Here we look for a share of Te replaced by S that brings the lattice parameter c of Bi2Sb2Te3Se3 (Pm) to 10.02 Å. The tolerance is 0.02 Å. The runs use PBE+D3(BJ) in VASP. Only a fixed set of settings can be run: 0, 33.3, 66.7 and 100 %.

We start at 66.7 %. The result is 9.79 Å. Too low. We do not yet know which way the setting should move. A second run at 33.3 % gives 9.85 Å.

Right direction, not far enough. We continue to 0 % and get 10.03 Å. That is within the tolerance, so the search stops here. To hit exactly 10.02 Å, interpolation between the runs suggests about 1.8 %.